Candidates from a set of 10 crystals of space group R3m are calculated in turn, with PBE in Quantum ESPRESSO 7.5, until one has a mean nearest-neighbour distance within 0.0300 Å of 2.0127 Å. Known values of mean atomic mass for the candidates are listed below.

\begin{tabular}{lr}
\hline
candidate & mean atomic mass (u) \\
\hline
Ge2SnN4 & 45.71 \\
BaMgTeSe & 92.05 \\
Sn4SeS7 & 64.85 \\
GaInAsP & 72.61 \\
InAlN2 & 42.45 \\
InBP2 & 46.89 \\
HfGe2N4 & 54.25 \\
InBSb2 & 92.29 \\
InBAs2 & 68.87 \\
InBN2 & 38.41 \\
\hline
\end{tabular}

The choice is guided by earlier results for crystals of space group R3m. In these, a higher mean atomic mass mostly accompanies a larger mean nearest-neighbour distance. For the first candidate, InBAs2, the calculated mean nearest-neighbour distance is 2.2492 Å. To bring the value down, a candidate with a lower mean atomic mass is taken: HfGe2N4, at 54.25 u. The result is 1.9931 Å. The target was 2.0127 Å. This crystal meets it within the tolerance, so the search stops here.